## Search among crystals of space group R-3m for a target density

Which of 13 crystals of space group R-3m has a density of 2.637 g/cm³, within 0.100 g/cm³? The search answers this by calculating one candidate at a time with LDA in CP2K. For every candidate, the mean atomic mass is already known. It is given in the table below.

```
candidate,mean atomic mass (u)
AlCuO2,31
YTlS2,89
ScTlO2,70
GeBi2I2,149
B6P,14
Sc2Al2InN5,33
AgBiS2,95
ZnPbTe2,132
Bi2Te3,160
As2Te2S,87
IN2O,43
MnPbI4,128
Ge2TeS,76
```

The choice of candidates is guided by earlier results. For crystals of space group R-3m, those with a higher mean atomic mass mostly have a higher density. AgBiS2 is calculated first. It gives 7.584 g/cm³. The value is above the target. The next candidate should have a lower mean atomic mass. B6P has 14 u, and it gives 2.686 g/cm³. This value is close enough to the target. No further crystal is checked.